Question: at what share of B replaced by Al does the density of BN (wurtzite) reach 3.518 g/cm³, within 0.010 g/cm³? I answered this with PET-MAD-S 1.6+D3(BJ) calculations in UPET. There are no runs outside 0, 25, 50, 75 and 100 %, so intermediate settings cannot be checked.

First run, at 100 %: 3.305 g/cm³. Result of the first run is too low, and it was taken at the outermost setting. The search therefore continues on the only side left, with 75 %, giving 3.344 g/cm³.

Right direction, too short. Going further, to 50 %, gives 3.403 g/cm³. Fitting a line through the last two results puts the target near 1 %. I ran the nearest setting, 0 %: 3.525 g/cm³. The target was 3.518 g/cm³, and this result is within the tolerance, which ends the search.